This brief records a search for the biaxial strain in the (001) plane that brings the refractive index at 589 nm of CuBSe2 (I-42d) to 3.495, to within 0.004, using r2SCAN as implemented in VASP 6.6.1. The admissible settings are limited to -4.5, -3, -1.5 and 0 %.

A first calculation is made at 0 %, with the result 3.410. An extreme setting was used for the first run, and the resulting value fell short of the target. The remaining settings all lie on one side of it. Of these, -1.5 % came next and gave 3.425.

Moving further in the same direction, the next run is made at -3 %, with the result 3.454. A straight line through the last two runs reaches the target at about -5.1 %. The nearest available setting, -4.5 %, gives 3.497. This meets the target within the tolerance. The search concludes after four runs.